At which biaxial strain in the (001) plane does the density of B2AsN (P-4m2) reach 4.731 g/cm³, within 0.006 g/cm³? r2SCAN+D3(BJ)-ATM calculations in the unnamed plane-wave code answer this. The accessible settings are limited to 0, +0.5, +1 and +1.5 %.

Starting at 0 %, the value is 4.844 g/cm³. So far the result is too high. Because stretching a crystal usually lowers its density, the search moves to +1 %. The result there is 4.769 g/cm³. The linear estimate from the last two runs is about +1.51 %. The closest setting available is +1.5 %, which gives 4.733 g/cm³. This matches the target within the tolerance. The search ends here, after three runs.